Search over biaxial strain in the (0001) plane for ZrHfSe2S2 (P3m1). Goal: density = 6.27 g/cm³ within 0.02 g/cm³. Runs: LDA, SIESTA. Runs are available only at -1.2, 0, +1.2 and +2.4 %.

At +1.2 %: 6.03 g/cm³.

Value so far is too low. Since stretching a crystal usually lowers its density, the next setting is −1.2 %, which gives 6.26 g/cm³.

The result is close enough to 6.27 g/cm³. Search ends.